### Search over pressure for a target lattice parameter c in FePt3 (P4/mmm)

At which pressure does the lattice parameter c of FePt3 (P4/mmm) come to 3.874 Å, within 0.001 Å? This is determined by calculations with SevenNet-0 in SevenNet 0.13.0. The available settings are limited to 0, 1.5, 3, 4.5 and 6 GPa, and no runs are possible in between.

Starting at 6 GPa, the result is 3.854 Å. Status: the value is too low. It is known that pressure usually shortens the lattice parameters. Setting 3 GPa lies on the side this indicates, and its result is 3.867 Å. A straight line through the last two runs reaches the target at about 1.4 GPa. The nearest available setting, 1.5 GPa, gives 3.874 Å. The search ends here, since the result is close enough to the target. Total: three runs.